The target is an ionisation energy of 5.796 eV, with a tolerance of 0.070 eV. There are 11 films that contain aluminium to choose from. Each ionisation energy comes from an LDA calculation in CP2K.

Each candidate has a known band gap from previous calculations. The table shows these values.

```
candidate	crystal structure	film	band gap (eV)
Al2In2BAs5(010)	Cm	4.0 Å	1.59
Al3AsP2(100)	Pmn2_1	3.9 Å	2.14
Sc2AlN3(100)	C2/m	13.8 Å	0.40
AlInCu2O4(010)	C2/m	4.5 Å	0.43
AlIn2P3(010)	Cc	10.5 Å	1.45
AlBSb2(11-20)	R3m	8.1 Å	0.42
GaAlN2(11-20)	–	8 Å, Ga at the surface	2.08
Al2Ge2O7(001)	C2/c	4.6 Å	3.48
Zn7Al7P5S7N2(11-20)	–	13 Å, N at the surface	1.64
AlGaO3(100)	C2/m	11.8 Å	3.34
Al2GaN3(010)	–	14 Å, Al at the surface	2.35
```

Earlier results for films that contain aluminium show a trend. Those with a larger band gap mostly have a higher ionisation energy. This trend guides the choice of candidates.

1. First, Zn7Al7P5S7N2(11-20) is calculated. It gives 5.463 eV.
2. This lies below the target. Next is Al3AsP2(100), whose band gap is larger, at 2.14 eV. Its result is 6.064 eV.
3. By a straight line through the last two results, the target lies near a band gap of 1.92 eV. The next candidate is GaAlN2(11-20), with 2.08 eV. It gives 5.839 eV.

The search is complete after three runs. This crystal meets the target.